Locating a specified volume per atom among crystals of space group P6/mmm

The task is to find which of 10 crystals of space group P6/mmm has a volume per atom of 22.66 Å³, within 1.00 Å³. The volume per atom is calculated for one candidate at a time with PBE in VASP. The known mean atomic mass of the candidates is as follows.

```
candidate  mean atomic mass (u)
Ru2C                         71
Na3Ti2O                      30
Ag3Cl2                       79
Al6W                         49
SnO2                         50
Ga2AsSe4                     76
GaMo2                        87
KPrI4                       115
Cs2TaGa                     129
Cs4Ti                       116
```

The choice of candidate follows a trend from earlier results for crystals of space group P6/mmm: where the mean atomic mass is higher, the volume per atom is mostly larger as well.

The search starts with Ag3Cl2, which gives 37.05 Å³. The result is too high, so the next candidate has a lower mean atomic mass: SnO2, with 50 u. It gives 20.36 Å³. To raise the result, the search moves to a higher mean atomic mass, choosing Ru2C (71 u). Its result is 12.58 Å³. Contrary to the rule of thumb, Ru2C lies further from the target, which shows that mean atomic mass alone does not decide. The search goes on. To raise the result, the search moves to a higher mean atomic mass, choosing Ga2AsSe4 (76 u). Its result is 22.94 Å³. With this value inside the tolerance, the crystal is the one sought, and the workflow finishes after four runs.